Which of 13 crystals of the Cu3Au type has a longitudinal speed of sound of 5.44 km/s, within 0.10 km/s? The longitudinal speed of sound is calculated for one candidate at a time with r2SCAN in GPAW 26.7.0. Earlier calculations provide the mean nearest-neighbour distance for every candidate, as shown below.

| candidate | mean nearest-neighbour distance (Å) |
|---|---|
| CaPb3 | 3.4731 |
| CuAu3 | 2.8506 |
| FePd3 | 2.7373 |
| LiGa3 | 2.8381 |
| NbZn3 | 2.7600 |
| CaSn3 | 3.3497 |
| YPd3 | 2.8987 |
| Au3Pd | 2.8918 |
| AgAu3 | 2.9229 |
| Ru3W | 2.7146 |
| NbRu3 | 2.7404 |
| Mg3P | 2.9827 |
| TiNi3 | 2.5277 |

Among crystals of the Cu3Au type, a larger mean nearest-neighbour distance has mostly gone with a lower longitudinal speed of sound in earlier results. The choice of candidates follows this rule. The first candidate, YPd3, gives a longitudinal speed of sound of 4.68 km/s. Since the value is too low, NbZn3 follows, with its smaller mean nearest-neighbour distance of 2.7600 Å. The result is 5.47 km/s. This crystal is therefore the one sought, and the search ends.